Target: a volume per atom of 18.47 Å³ (tolerance 0.30 Å³) among 10 crystals of four elements. I run PBE in VASP on one candidate after another. The mean atomic mass is already known for every candidate:

| candidate | mean atomic mass (u) |
|---|---|
| Al2Ga3In5Sb10 (Pm) | 102.74 |
| MgZr4AlC2 (P-6m2) | 55.03 |
| SrAgOF (P4/nmm) | 57.62 |
| LuTiTeO6 (P312) | 49.60 |
| Dy4Ni3Ge7P (Pmm2) | 91.03 |
| Al4Ga4P7N (Cm) | 38.60 |
| Sm2TiAlO6 (R-3) | 47.16 |
| Nd5Mn2B2C5 (Cmmm) | 65.20 |
| NaLi2N3O6 (Imm2) | 14.57 |
| BaCaRu2O6 (I-42m) | 47.55 |

Among crystals of four elements, a higher mean atomic mass has mostly gone with a larger volume per atom in earlier results, so I let the mean atomic mass guide my choice.

Run 1 is Sm2TiAlO6, giving 11.39 Å³. Too low. I switch to a higher mean atomic mass, choosing Nd5Mn2B2C5 at 65.20 u: 15.94 Å³. Too low, so next a crystal with a higher mean atomic mass: Dy4Ni3Ge7P, at 91.03 u. It gives 18.37 Å³. That is the one. I stop here.